## Finding a crystal with a target volume per atom among crystals of space group Pm-3n

This search targets a volume per atom of 15.90 Å³ (within 0.30 Å³) among 10 crystals of space group Pm-3n. I calculate candidates one by one with r2SCAN+SOC in the unnamed code. I use the known mean atomic mass of the candidates, given below, to guide the search.

```
candidate  mean atomic mass (u)
In3Au                     135.4
Ti3Ir                      84.0
Nb3Sn                      99.4
RhMo3                      97.7
Ga3Au                     101.5
Ti3Pd                      62.5
Ti3Cu                      51.8
GaMo3                      89.4
V3Au                       87.4
Tl3Au                     202.5
```

Earlier results for crystals of space group Pm-3n show that those with a higher mean atomic mass mostly have a larger volume per atom. I use this trend to guide the choice of the next candidate.

A first calculation for Ti3Cu yields 15.35 Å³. Since the value is too low, the next candidate should have a higher mean atomic mass. I take Ti3Pd (62.5 u), which yields 16.00 Å³. I therefore take this crystal as the one I was looking for, since its result meets the target within the tolerance. In total I made two runs.